We want to find, among 13 crystals of two elements, one whose maximum zone-centre phonon frequency without LO shift is 310 cm⁻¹ to within 20 cm⁻¹. Each candidate is calculated in turn with PBEsol in SIESTA.

Below is the mean nearest-neighbour distance of every candidate as obtained in earlier calculations.

```
candidate,structure,mean nearest-neighbour distance (Å)
TiNb,Cmmm,2.806
NaGe2,CdI2 type,2.700
Si9Sn,I-4m2,2.392
FePd,CsCl type,2.602
WO3,P6/mmm,1.906
Al2O3,R-3c,1.864
MoO2,rutile,1.957
PtSi,P2_13,2.461
CuRh,CsCl type,2.537
Na3P,P6_3/mmc,2.877
NbP,WC type,2.527
ZrHf,CsCl type,3.041
GaSb,wurtzite,2.661
```

Among crystals of two elements, a larger mean nearest-neighbour distance has mostly gone together with a lower maximum zone-centre phonon frequency without LO shift in earlier results. We use this to choose the next candidate. For CuRh, the first candidate, the calculation yields 247 cm⁻¹. Because the result is too low, we choose PtSi next, whose mean nearest-neighbour distance of 2.461 Å is smaller. Its value is 318 cm⁻¹. This is the crystal we were looking for, so the search ends here, after two runs.